We want to find the pressure at which the density of Cs4ZnCl6 (Im-3m) comes to 3.80 g/cm³, to within 0.04 g/cm³, and use PBEsol calculations in Quantum ESPRESSO for this purpose. It is worth keeping in mind that the runs are limited to a fixed set of settings, namely 0, 1.5, 3 and 4.5 GPa.

A first calculation at 0 GPa yields 3.05 g/cm³. Our current result is too low. We know from physics that pressure raises the density. This points to 1.5 GPa as the next setting, and the calculation gives 3.37 g/cm³. The linear estimate from the last two runs is about 3.5 GPa. The nearest available setting is 3 GPa, and there the value is 3.61 g/cm³. A linear estimate based on the last two runs places the target at roughly 4.2 GPa. At 4.5 GPa, the closest setting we can use, the result is 3.81 g/cm³. This is within the tolerance of the target, so the search ends here.